**Screening crystals that contain tungsten for a target density of states near the Fermi level**

The task is to find, among 14 crystals that contain tungsten, a crystal whose density of states near the Fermi level is 0.32 states/eV per atom within 0.01 states/eV per atom. Each candidate is computed in turn with PBE in GPAW. These values were computed on structures relaxed beforehand with rev-vdW-DF2.

The candidates, with their known mean atomic mass, are:

| candidate | mean atomic mass (u) |
|---|---|
| PtWSe4 (P2/m) | 116 |
| ZrWSeS3 (P3m1) | 75 |
| PtWSnS6 (P3m1) | 77 |
| ZrWSe2S2 (P3m1) | 83 |
| VWTe2Se2 (P-6m2) | 108 |
| VWTe2S2 (P-6m2) | 92 |
| HfWSeS3 (P3m1) | 90 |
| VWTe3Se (P3m1) | 116 |
| NbWSe4 (P-6m2) | 99 |
| TaWS4 (P-6m2) | 82 |
| TiWSeS3 (P3m1) | 68 |
| WMoSe6 (Amm2) | 94 |
| TiWSe2S2 (P3m1) | 76 |
| WSbI (P-6m2) | 144 |

Earlier results for crystals that contain tungsten show that those with a higher mean atomic mass mostly have a higher density of states near the Fermi level. This guides the choice of the next candidate. The first candidate is PtWSnS6, whose density of states near the Fermi level comes out as 0.16 states/eV per atom. To bring the value up, the next candidate has a higher mean atomic mass: WMoSe6 (94 u). It returns 0.47 states/eV per atom. Drawing a straight line through the last two points suggests a mean atomic mass of roughly 86 u. We take ZrWSe2S2, with 83 u, and obtain 0.32 states/eV per atom. Here we have found the crystal in question, and no further run is needed.